Searching among crystals with the rock-salt structure for a prescribed electronic permittivity

We seek, among 15 crystals with the rock-salt structure, a crystal with an electronic permittivity of 5.371 to within 0.200. Each candidate is calculated in turn with PBE, using Quantum ESPRESSO 7.5.

Earlier calculations provide the minimum direct gap for every candidate, as collected below.

```
candidate  minimum direct gap (eV)
SrTe                          2.51
KBr                           4.34
LiI                           4.26
BaO                           2.14
LiH                           2.98
NaBr                          4.06
LiBr                          4.92
BaTe                          1.98
LiF                           8.91
KH                            3.44
BaSe                          2.20
MgSe                          2.39
MgTe                          2.09
ZnO                           2.02
KF                            6.00
```

Earlier results for crystals with the rock-salt structure show that those with a larger minimum direct gap mostly have a lower electronic permittivity. This guides the choice among the candidates.

The search starts with LiI, and the result is 4.123. Being too low, this points towards a smaller minimum direct gap. The candidate KH, with a minimum direct gap of 3.44 eV, gives 2.734. That KH moves the result away from the target runs against the rule of thumb and indicates that more than the minimum direct gap is involved. The search continues from here. As the last result is too low, we move to BaTe, whose minimum direct gap is smaller at 1.98 eV, and obtain 5.950. The last two results, read as a straight line, place the target at a minimum direct gap of about 2.24 eV. This points to BaSe, the nearest of the remaining candidates at 2.20 eV, which gives 5.248. The value lies within the tolerance, so this is the crystal the search was meant to find.